We look for the pressure at which Mg2ZnCdO4 (R3m) has a lattice parameter a of 3.0857 Å, within 0.0020 Å, using PET-OMat-S in UPET. The set of possible settings is limited to 0, 1.5, 3 and 4.5 GPa.

At 0 GPa, the first result is 3.1073 Å. So far the result is too high, and pressure usually shortens the lattice parameters. That points to 1.5 GPa as the next setting. It gives 3.0965 Å. A straight line through the two latest results hits the target at about 3.0 GPa. The closest setting is 3 GPa, with a result of 3.0861 Å. That is within the tolerance, which ends the search after three runs.